## Which of the crystals of space group P4/mmm has the wanted mean nearest-neighbour distance

Among 11 crystals of space group P4/mmm, we looked for one with a mean nearest-neighbour distance of 2.68 Å, allowing 0.03 Å, and evaluated the candidates one by one with MACE-MPA-0 in MACE 0.3.16.

For each candidate the mean atomic mass was known beforehand, as the table shows.

| candidate | mean atomic mass (u) |
|---|---|
| KZr2BiO6 | 52.7 |
| ZnPt6Sn | 169.3 |
| LiHgO | 74.5 |
| Mg5ZnSe6 | 55.1 |
| Na2ScTa2O8 | 44.7 |
| Sc2TiAlO6 | 26.1 |
| CoNi6Sn | 66.2 |
| Ba2Zr3PbO9 | 60.0 |
| Ti5Ir3 | 102.0 |
| Si3GeO8 | 23.7 |
| Y2BiSb | 127.1 |

For crystals of space group P4/mmm, earlier results show a larger mean nearest-neighbour distance mostly where the mean atomic mass is higher, so this trend guides the search. The search began with Si3GeO8, with a result of 1.99 Å. Since the result is too low, we chose Ti5Ir3, whose mean atomic mass is higher at 102.0 u, and obtained 2.69 Å. This is within the tolerance, so the crystal sought has been found after two runs.